The aim was to find the pressure for which ZrHfSe4 (P-4m2) has a lattice parameter c of 6.63 Å, to a tolerance of 0.01 Å. Calculations were carried out with WC in SIESTA. Runs are available at 0, 1, 2 and 3 GPa and at no other settings.

The first run was performed at 3 GPa and gave 6.58 Å. It is known that pressure usually shortens the lattice parameters. With the current value too low, the search moved to 2 GPa, where the result was 6.60 Å.

As the shift was in the right sense but too small, the search continued to 1 GPa, where the value was 6.63 Å. With this value inside the tolerance, the search was concluded.